Among 9 sheets that contain bismuth, one with a minimum direct gap of 0.58 eV, within 0.06 eV, is sought. Calculations use PBE+D4 in VASP 6.6.1, one candidate per run. For each candidate, mean nearest-neighbour distance is already available from earlier calculations:

```
candidate                     form  mean nearest-neighbour distance (Å)
BiSbSe3    turned 180°, Se over Se                               2.8576
Bi2Te3                    3 layers                               3.0989
Bi2Te2Se                  3 layers                               3.0540
Bi2Se3     turned 180°, Se over Bi                               2.9000
BiClO                     2 layers                               2.5693
BiTeI                     3 layers                               3.1143
Bi2Se2S               single layer                               2.8728
Bi2S3                 single layer                               2.7758
AlBiS3                single layer                               2.4202
```

Earlier results for sheets that contain bismuth show that a larger mean nearest-neighbour distance mostly goes with a smaller minimum direct gap. This guides the choice among sheets that contain bismuth.

1. The search starts with BiSbSe3, which gives 0.69 eV.
2. The result is above the target, so the next candidate has a larger mean nearest-neighbour distance: Bi2Se3, at 2.9000 Å. It gives 0.59 eV.

This crystal satisfies the requirement, so no further candidates are checked. Total: two runs.